## Screening crystals that contain gallium for a chosen formation energy

This part of the report searches 8 crystals that contain gallium for one with a formation energy of -2.0744 eV/atom, within 0.0700 eV/atom, and the formation energy of each candidate is calculated in turn with PBE+D3(BJ)-ATM in the unnamed plane-wave code. The mean nearest-neighbour distance of each candidate is already known from earlier calculations and is listed in the table below.

```
candidate           mean nearest-neighbour distance (Å)
GaAgSeS (P3m1)                                    2.449
GaCuSeS (P3m1)                                    2.321
GaTlSeS (P3m1)                                    2.543
AlGaIn2O6 (P-6m2)                                 1.974
GaPO4 (I-4)                                       1.598
GaInSeS (P3m1)                                    2.510
AlGaIn2S6 (P-6m2)                                 2.436
AlGaIn2Se6 (P-6m2)                                2.574
```

Previous results for crystals that contain gallium reveal a tendency for a larger mean nearest-neighbour distance to accompany a higher formation energy, and the candidates were chosen with this in mind.

I started with GaInSeS, and its formation energy comes out as -0.5553 eV/atom.

As this is too high, a crystal with a smaller mean nearest-neighbour distance was needed, so AlGaIn2O6 (mean nearest-neighbour distance of 1.974 Å) came next and gave -2.0303 eV/atom.

Since this result lies within the tolerance, this crystal is the one being looked for, and the search was complete after two runs.